For Ga2BP3 (Imm2), the pressure is to be found at which the density comes to 4.149 g/cm³ ± 0.030 g/cm³. Each setting is calculated with PET-MAD-S 1.6 in UPET 0.3.1. We can perform runs at 0, 5, 10 and 20 GPa, but at no other settings.

A first calculation at 20 GPa returns 4.570 g/cm³.

The value so far is too high. Since pressure raises the density, the next run moves to 5 GPa, which gives 4.147 g/cm³.

The deviation from the target is now within the tolerance. The search therefore ends after two runs.

Interpolation between the calculated points suggests that 4.149 g/cm³ is met exactly at about 5.07 GPa.